I sought the biaxial strain in the (001) plane at which the mean nearest-neighbour distance of TiTa5C6 (C2/m) comes to 2.219 Å with a tolerance of 0.004 Å, running PBEsol calculations in VASP 6.6.1 at several settings. Calculations are available only at the following settings: -2.4, -1.2, 0, +1.2 and +2.4 %.

I started the search at -2.4 %, where the value comes out as 2.147 Å. The value so far is too low. Since stretching a crystal usually moves its atoms apart, I move to -1.2 %, which gives 2.170 Å. On a linear estimate from the last two runs, the target lies at about +1.4 %. The next run was therefore at +1.2 %, which is as close as the settings allow, and it gives 2.209 Å. I continued in the same direction, to +2.4 %, since the previous step had not gone far enough. The result there is 2.218 Å. The result falls within the tolerance, and four runs were enough to reach it.